Target: an elastic constant C12 of 29 GPa, within 1 GPa. Candidates: 11 crystals of space group R-3m that contain sulfur. I calculate them one by one with PBEsol, in VASP 6.6.1.

I start from the volumes per atom calculated earlier for each candidate.

| candidate | volume per atom (Å³) |
|---|---|
| KBiS2 | 26.599 |
| NaYS2 | 22.061 |
| KYS2 | 25.055 |
| LiYS2 | 19.598 |
| Pb2TeS | 29.322 |
| RbLuS2 | 25.321 |
| RbYS2 | 26.425 |
| CsYS2 | 27.988 |
| CsLaS2 | 31.518 |
| AlAuS2 | 19.046 |
| Hf2Ni3S2 | 14.132 |

For crystals of space group R-3m that contain sulfur, I know from earlier results that the elastic constant C12 is mostly lower when the volume per atom is larger. I pick candidates accordingly.

I start with RbYS2. Its elastic constant C12 comes out at 25 GPa.

Too low a result was obtained, and the next candidate, RbLuS2, was picked for its smaller volume per atom of 25.321 Å³. Its result is 24 GPa.

The rule of thumb fails for RbLuS2: its result moved away from the target. The volume per atom alone is not enough. I continue. Since the result falls short of the target, the next candidate is KYS2, with a smaller volume per atom of 25.055 Å³. Its result is 26 GPa.

That is below the target. Next is NaYS2, with a smaller volume per atom of 22.061 Å³. Result: 29 GPa.

This crystal meets the target. Done after four runs.